### Finding the share of Te replaced by Se that gives TeO3 (Pnma) a chosen band gap

At which share of Te replaced by Se does the band gap of TeO3 (Pnma) come to 0.61 eV, within 0.02 eV? We determine this with PBE+D3(BJ) in CP2K. The calculations start from crystal structures relaxed with PBE. The available settings are 0, 25, 50, 75 and 100 %, and no others.

The search begins at 50 %, where the result is 0.79 eV. The result exceeds the target, but one run alone does not indicate the direction. A second run at 100 % gives 0.62 eV. This is close enough to the target of 0.61 eV, which ends the search after two runs.